## Screening films that contain carbon for a target work function

The question is which of 12 films that contain carbon has a work function of 4.802 eV, within 0.030 eV. The work function is calculated one candidate at a time with PBE in GPAW. For each candidate, the mean nearest-neighbour distance is already available from earlier calculations. These values are collected in the following table.

<table>
<tr><th>candidate</th><th>crystal structure</th><th>film</th><th>mean nearest-neighbour distance (Å)</th></tr>
<tr><td>TaNbCN(010)</td><td>Cm</td><td>9.0 Å</td><td>2.148</td></tr>
<tr><td>SiC(11-20)</td><td>R-3m</td><td>9.3 Å</td><td>1.702</td></tr>
<tr><td>TiTa2C3(001)</td><td>Immm</td><td>18.8 Å</td><td>2.182</td></tr>
<tr><td>WSiC2(10-10)</td><td>P6_3mc</td><td>13.4 Å</td><td>1.909</td></tr>
<tr><td>TaNb2C3(001)</td><td>Immm</td><td>9.5 Å</td><td>2.171</td></tr>
<tr><td>MoSiC2(11-20)</td><td>R3m</td><td>7.8 Å</td><td>1.895</td></tr>
<tr><td>V2AlC(10-10)</td><td>P6_3/mmc</td><td>7.6 Å</td><td>2.163</td></tr>
<tr><td>GeC(11-20)</td><td>R-3m</td><td>6.5 Å</td><td>1.722</td></tr>
<tr><td>Ta3NbC4(110)</td><td>P4/mmm</td><td>4.5 Å</td><td>2.154</td></tr>
<tr><td>HfTi2C3(10-10)</td><td>P-3m1</td><td>8.2 Å</td><td>2.083</td></tr>
<tr><td>TiVC2(10-10)</td><td>R-3m</td><td>3.5 Å</td><td>1.987</td></tr>
<tr><td>TaNbWC3(010)</td><td>Imm2</td><td>8.9 Å</td><td>2.139</td></tr>
</table>

Within films that contain carbon, the mean nearest-neighbour distances and work functions from earlier results mostly move in opposite directions. A larger mean nearest-neighbour distance thus points to a smaller work function. This guides which candidate is tried next. Candidate one is TiTa2C3(001). Its calculated work function is 3.982 eV. The value is below the target. The next candidate needs a smaller mean nearest-neighbour distance. MoSiC2(11-20) has 1.895 Å and gives 4.577 eV. Too low, so we move to a smaller mean nearest-neighbour distance. The candidate is GeC(11-20), at 1.722 Å. The calculation yields 4.625 eV. This is too low. A crystal with a smaller mean nearest-neighbour distance is next: SiC(11-20), with 1.702 Å. It gives 4.818 eV. This is the crystal that was looked for. No further candidates need to be checked.